Using MACE with MACE-MPA-0, we screen 10 crystals that contain zinc one by one for a shear modulus of 17 GPa within 1 GPa.

The formation energy of each candidate is known from earlier calculations, as listed below.

```
candidate      structure  formation energy (eV/atom)
Zn6Cd6TeSe2S9       P31m                     −0.6697
ZnIn2O4           spinel                     −1.6667
Mg2ZnS3             P3m1                     −1.2053
EuZn2AsP            P3m1                     −0.7170
Ba3ZnP2Te         P4/mmm                     −1.0922
Mg3ZnSe4            C2/m                     −1.0314
Zn3Cd2Se2S3          R3m                     −0.6987
Zn4Hg4Se3S5           Cm                     −0.4480
MgZnCd2TeSe3          P1                     −0.7406
Zn4CuO5              R3m                     −1.3515
```

The choice is guided by earlier results for crystals that contain zinc: those with a higher formation energy mostly have a lower shear modulus.

The first candidate, Zn4CuO5, gives 33 GPa.

Too high. A higher formation energy is needed, so MgZnCd2TeSe3 (formation energy −0.7406 eV/atom) is calculated, giving 16 GPa.

This is the crystal sought, found after two runs.